Pressure as a means to set the mean nearest-neighbour distance of Pr2TiNiO6 (Fm-3m)

At which pressure does the mean nearest-neighbour distance of Pr2TiNiO6 (Fm-3m) come to 2.046 Å, within 0.002 Å? This is answered with PBEsol in VASP 6.6.1. The calculations cover only the settings 0, 4, 8 and 12 GPa.

A first run is made at 0 GPa. The result is 2.070 Å.

So far the value is too high. It is known that pressure usually brings the atoms closer together. The search therefore moves to 8 GPa, which gives 2.047 Å. This result, 2.047 Å at 8 GPa, meets the target of 2.046 Å. The search needed two runs.